**Which biaxial strain in the (001) plane gives AlIn3N4 (Cm) the strain normal to the plane we want**

You want to know what biaxial strain in the (001) plane brings the strain normal to the plane of AlIn3N4 (Cm) to -1.39 %, give or take 0.10 %. I find out with TPSS in VASP. I can run the calculations at -1.5, -0.75, +0.75 and +1.5 % and at no other settings.

Starting at -1.5 %, I get a value of 1.42 %. The value so far is too high. Since a crystal that is stretched in a plane usually gets thinner across it, I move to -0.75 %, which gives 0.71 %.

Drawing a straight line through the last two results, I expect the target near +1.47 %. I run the nearest available setting, +1.5 %, and get -1.45 %. That result is close enough to -1.39 %, and the search ends after three runs.